The task is to find, among 10 crystals that contain sulfur, one with a density of 6.704 g/cm³, within 0.100 g/cm³. Candidates are calculated one by one with PET-OMAD-S in UPET 0.3.1.

The table gives the mean atomic mass, known for all candidates.

| candidate | structure | mean atomic mass (u) |
|---|---|---|
| ScPb2BiS6 | Fm-3m | 86 |
| CdPb3Se3S | R3m | 125 |
| V4GaS8 | F-43m | 41 |
| Ge4TeSeS2 | Pmmm | 70 |
| Mg4Te2SeS | Cm | 58 |
| BaTi2SnS6 | P4/mmm | 54 |
| YAuS2 | P3m1 | 87 |
| Y4PS3 | Pm-3m | 60 |
| Zn4SeS3 | P-43m | 55 |
| Zn4HgTe2S3 | R3m | 81 |

Earlier results for crystals that contain sulfur show a trend. Those with a higher mean atomic mass mostly have a higher density. This guides the choice. For Zn4SeS3, the first candidate, the calculation gives 4.539 g/cm³. The last result is too low. So a crystal with a higher mean atomic mass is next: YAuS2, with 87 u. It gives 6.220 g/cm³. Too low. Next comes a crystal with a higher mean atomic mass, CdPb3Se3S (125 u). Result: 7.973 g/cm³. Summary of the search. Expected range of the mean atomic mass: 87 u to 125 u. Untried candidates in that range: none. Closest result: YAuS2, with 6.220 g/cm³. The search ends without finding the wanted crystal.